At which share of Mn replaced by Ti does the volume per atom of MnB2 (P6/mmm) come to 8.54 Å³, within 0.05 Å³? This question is answered here with PBE calculations in VASP 6.6.1. Only the settings 0, 33.3, 66.7 and 100 % were available for the runs.

I started with a run at 66.7 %, which gives 8.34 Å³. This value is lower than the target, and to find out which way to go a second run was made at 33.3 %, which gives 7.95 Å³.

The previous step went the wrong way, and so the next run at 100 %, on the other side, gives 8.56 Å³. Since this result lies within the tolerance, the search was complete after three runs. If one interpolates between the runs, the value of exactly 8.54 Å³ would lie at about 97.0 %.